**Finding the biaxial strain in the (001) plane that gives Ta3VO10 (Pm) the wanted volume per atom**

I want to know at which biaxial strain in the (001) plane the volume per atom of Ta3VO10 (Pm) comes to 13.722 Å³, within 0.020 Å³. To find out, I run PBE calculations in VASP 6.6.1. For this question, I am limited to -1, 0, +1 and +2 %.

I start with a run at +2 % and obtain 14.060 Å³.
My result is too high at this point. Since stretching a crystal usually gives it more volume, the next setting should be 0 %. It gives 13.733 Å³.
This result lies within the tolerance of the target value, so no further run is needed.